# Screening crystals that contain aluminium for a given band gap

Here 8 crystals that contain aluminium are screened for a band gap of 2.4 eV, within 0.2 eV. The band gap of each candidate is computed separately with HSE03 in VASP 6.6.1. Before these calculations, all structures were relaxed with PBE. For all candidates, the mean atomic mass is known in advance. It is listed in the following table.

| candidate | structure | mean atomic mass (u) |
|---|---|---|
| AlSb | Cmcm | 74.37 |
| ScAlGa2O6 | R-3 | 30.74 |
| Al3SbAs2 | P3m1 | 58.76 |
| GaAl3N4 | Pm | 25.84 |
| ScAlO3 | R-3 | 23.99 |
| AlGa6InAs8 | Pm | 72.47 |
| ScAlO3 | R3c | 23.99 |
| Li2AlBS4 | I-4 | 22.49 |

For crystals that contain aluminium, earlier results link mean atomic mass and band gap. Those with a higher mean atomic mass mostly have a smaller band gap. This relation guides the choice. The first calculation is for ScAlO3 (R3c). It yields a band gap of 6.3 eV. Since the result lies above the target, a crystal with a higher mean atomic mass is taken next: Al3SbAs2, at 58.76 u, which gives 1.2 eV. A result that is too low calls for a lower mean atomic mass. The candidate ScAlGa2O6 has 30.74 u. It yields 5.1 eV. The search ended after three runs without a match. The results so far and the rule that guided the search place the wanted crystal at a mean atomic mass between 30.74 u and 58.76 u. None of the untried candidates has a mean atomic mass in that interval. The closest result was that of Al3SbAs2, at 1.2 eV.